The question here is which of 10 crystals of space group Pm-3m that contain carbon has an elastic constant C44 of 96.02 GPa, within 7.00 GPa. The elastic constant C44 is calculated with PBE in the unnamed plane-wave code, one candidate at a time.

For each candidate, the formation energy from earlier calculations is as follows.

```
candidate  formation energy (eV/atom)
Fe4C                           0.0859
NbV3C4                        -0.4679
Mn3GaC                        -0.1643
HfTa3C4                       -0.7540
Hf3NbC4                       -0.8968
HgPd3C                         0.1192
GaFe3C                        -0.0928
Ni3HgC                         0.0863
Co3HgC                         0.2068
GaCd3C                         0.7273
```

Among crystals of space group Pm-3m that contain carbon, a higher formation energy has mostly gone with a lower elastic constant C44 in earlier results. We use this to pick the next candidate. The search begins with Hf3NbC4, and the result is 180.28 GPa. The result lies above the target, so the search moves to a higher formation energy. NbV3C4, at -0.4679 eV/atom, gives 183.35 GPa. The rule of thumb fails for NbV3C4, whose result lies further from the target. So the formation energy is not the only thing that counts. We continue the search. Since the result exceeds the target, the next choice is HgPd3C, whose formation energy of 0.1192 eV/atom is higher. It yields 14.95 GPa. From a linear estimate based on the last two results, the target should lie at a formation energy of roughly -0.1634 eV/atom. We take Mn3GaC, whose formation energy of -0.1643 eV/atom is nearest, and get 95.99 GPa. This crystal meets the target of 96.02 GPa, and the search stops after four runs.